### Setting the maximum zone-centre phonon frequency without LO shift of BN (single layer) through control of biaxial strain in its plane

At which biaxial strain in its plane the maximum zone-centre phonon frequency without LO shift of BN (single layer) reaches 1321.24 cm⁻¹, within 8.00 cm⁻¹, is determined below by a series of MS2 calculations in VASP 6.6.1. The available runs are restricted to the settings 0, +0.75, +1.5 and +2.25 %.

Starting at 0 %, the calculation returns 1385.93 cm⁻¹.

Because the initial run was made at the extreme setting and its value was too high, the search could continue in one direction only. At +0.75 % the value is 1344.80 cm⁻¹.

A linear estimate from the last two runs places the target near +1.18 %. The closest setting available, +1.5 %, yields 1304.53 cm⁻¹.

The results for +0.75 % and +1.5 % enclose the target of 1321.24 cm⁻¹, but both miss it by more than the tolerance, and no other setting lies between them. The best available result is 1304.53 cm⁻¹, for +1.5 %. A linear estimate puts the target at about +1.19 %.